This section determines the pressure at which HfO2 (fluorite) has a minimum direct gap of 4.034 eV, within 0.007 eV, using WC in PySCF 2.15.1. With r2SCAN, the crystal structures had been relaxed prior to the calculations reported here. Only the following settings are available for the runs: 0, 3, 6 and 9 GPa.

The search begins at 3 GPa, which gives 4.056 eV. The result exceeds the target. To find which way to move, a second run is made at 6 GPa, with 4.089 eV. From a linear estimate through the last two runs, the target lies at about 1.0 GPa. The closest setting, 0 GPa, gives 4.020 eV. No setting reaches the target. The results for the neighbouring settings 0 GPa and 3 GPa lie on either side of 4.034 eV, but neither is within the tolerance. Closest is 0 GPa, at 4.020 eV. A straight line between the two results crosses 4.034 eV at about 1.2 GPa.

Below, the runs appear in the sequence in which they were carried out.

| pressure (GPa) | minimum direct gap (eV) |
|---|---|
| 3 | 4.056 |
| 6 | 4.089 |
| 0 | 4.020 |